The biaxial strain in the (0001) plane at which ZrOs2 (P6_3/mmc) attains a specified volume per atom

At which biaxial strain in the (0001) plane does the volume per atom of ZrOs2 (P6_3/mmc) reach 16.947 Å³, within 0.040 Å³? This is determined here through r2SCAN calculations in VASP. Results can be obtained at -2.4, -1.2, 0, +1.2 and +2.4 %. Intermediate or additional settings are not available.

Starting at 0 %, the value obtained is 16.745 Å³.

At this stage the result is too low. It is known that stretching a crystal usually gives it more volume. The search therefore moves to +2.4 %, where the value is 17.134 Å³.

A straight line through the last two runs reaches the target at about +1.2 %. The nearest available setting, +1.2 %, gives 16.946 Å³.

The target is thereby reached within the tolerance, which ends the search after a total of three runs.

All runs are summarised in the following table in chronological order.

```
strain (%)  volume per atom (Å³)
0                         16.745
2.4                       17.134
1.2                       16.946
```